At which pressure does the mean nearest-neighbour distance of ReMoS4 (R3m) reach 2.3981 Å, within 0.0008 Å? rev-vdW-DF2 calculations in Quantum ESPRESSO 7.5 are used to find out. No settings other than 0, 1.5, 3 and 6 GPa can be run.

The search begins at 0 GPa, with a result of 2.4059 Å. Because pressure usually brings the atoms closer together, a value that is too high points to 1.5 GPa as the next setting. That run gives 2.4017 Å. A straight line through the two latest results crosses the target at roughly 2.8 GPa. With 3 GPa as the nearest available setting, the run gives 2.3976 Å. This is within the tolerance, so the search ends after three runs.